Question: at which biaxial strain in the (001) plane does the Fermi velocity of VW (Cmmm) reach 5.531 ×10⁵ m/s, within 0.030 ×10⁵ m/s? The answer is obtained from PBE calculations in VASP. Calculations are available only at -4.5, -3, -1.5 and 0 %.

The search begins at 0 % with a result of 4.862 ×10⁵ m/s.

Run 1 was placed at a boundary setting and returned a value below the target. All remaining candidates lie on one side of it. The next run, at −3 %, returned 5.133 ×10⁵ m/s.

Since the change was in the right sense but too small, −4.5 % is tried next, giving 5.532 ×10⁵ m/s.

This is within the tolerance of the target, and the search ends.